Among 9 point defects in crystals that contain gallium, the aim is to find a crystal with a substitution energy of 0.747 eV, within 0.070 eV. Each candidate is calculated in turn, using PET-MAD-S 1.6 in UPET 0.3.1.

For each candidate, the distance to the site's neighbours is known from previous calculations. The values are as follows.

```
candidate    crystal structure                      defect  mean distance to neighbours (Å)
Ga3AlAs4                  Pmm2  Si-doped, cell of 32 atoms                            2.401
GaIn3N4                  P-43m  Pb-doped, cell of 32 atoms                            2.200
Al2GaN3                 P6_3mc  Zn-doped, cell of 48 atoms                            1.992
GaInN2                      Cm  Sn-doped, cell of 36 atoms                            2.088
GaMo3                    Pm-3n  Al-doped, cell of 32 atoms                            2.768
Al3Ga3Sb2P4               Pmm2  Te-doped, cell of 24 atoms                            2.722
Ga2SbAs                    R3m  Ge-doped, cell of 28 atoms                            2.446
Ga6Sb3As2P                  Cm  Te-doped, cell of 24 atoms                            2.727
Hf2GaSb3                 P-4m2  Ge-doped, cell of 24 atoms                            2.886
```

Since, among point defects in crystals that contain gallium, the substitution energy has mostly been lower where the distance to the site's neighbours is larger, the workflow takes this into account when choosing the next candidate.

The first candidate is Zn-doped Al2GaN3, whose substitution energy comes out as 2.171 eV. Since the result lies above the target, a crystal with a larger distance to the site's neighbours is taken next: Ge-doped Ga2SbAs, at 2.446 Å, which gives 0.813 eV. The result matches the target of 0.747 eV within the tolerance, so the search stops with this crystal.